We seek the strain along [010] under uniaxial stress at which TiWO5 (Pmm2) has a uniaxial stress of −3.457 GPa, to within 0.300 GPa, and determine it with PBE calculations in VASP. Calculations are available only at the following settings: -1.6, -0.8, +0.8 and +1.6 %.

We begin at −0.8 % and obtain −1.663 GPa.

The value so far is too high. Since more stretching needs more tensile stress, the next setting lies on the side that corrects this, and it is −1.6 %. It gives −3.293 GPa. With this result inside the tolerance, the search is complete. It took two runs.